The search covers 15 crystals with the rock-salt structure. The goal is a volume per atom of 9.072 Å³ within 1.000 Å³, calculated for each candidate in turn with PET-OMat-S+D3(BJ) in UPET 0.3.1.

For each candidate you already know the mean atomic mass, as listed here.

```
candidate  mean atomic mass (u)
RbBr                         83
LaN                          76
CsCl                         84
BaSe                        108
KBr                          60
CaS                          36
MgO                          20
RbCl                         60
CsF                          76
LiCl                         21
LiF                          13
YN                           51
SrSe                         83
ZnS                          49
RbF                          52
```

We pick candidates with a simple rule that holds for crystals with the rock-salt structure: a higher mean atomic mass usually comes with a larger volume per atom. KBr comes first, with a volume per atom of 35.444 Å³. Since the value exceeds the target, LiF comes next, with a lower mean atomic mass of 13 u. It gives 7.940 Å³. Joining the last two results by a straight line, you expect the target at a mean atomic mass of about 15 u. You pick MgO, at 20 u, and get 9.336 Å³. The value is close enough to 9.072 Å³, so this crystal is the answer.